This section searches 14 crystals with the cubic perovskite structure for a maximum zone-centre phonon frequency without LO shift of 231.39 cm⁻¹, with a tolerance of 10.00 cm⁻¹. The calculations use PBEsol in VASP and proceed candidate by candidate.

Previous calculations supply the bulk modulus for all candidates. They are listed below.

```
candidate  bulk modulus (GPa)
PbZrO3                 169.94
KCaF3                   53.29
CsCaF3                  53.89
NaZnF3                  82.72
TaClF3                 159.52
CsCdCl3                 35.92
RbCaF3                  53.63
BaZrO3                 163.40
KZnF3                   80.43
BaTiO3                 179.79
KMgH3                   37.11
LaGaO3                 194.35
HfSnO3                 181.93
NbSnO3                 197.26
```

Among crystals with the cubic perovskite structure, a higher bulk modulus has mostly gone with a higher maximum zone-centre phonon frequency without LO shift in earlier results. The search uses this to choose among the candidates.

The first candidate is BaTiO3. Its maximum zone-centre phonon frequency without LO shift comes out as 463.54 cm⁻¹. This is too high, so a crystal with a lower bulk modulus comes next. It is NaZnF3, with a bulk modulus of 82.72 GPa, and it gives 476.69 cm⁻¹. For NaZnF3, the value moved the wrong way. So the bulk modulus does not decide the matter alone. The search proceeds. Since the value is too high, the next candidate should have a lower bulk modulus. For CsCdCl3 (35.92 GPa), the result is 233.74 cm⁻¹. With 233.74 cm⁻¹, CsCdCl3 lies within the tolerance. The search ends after three runs.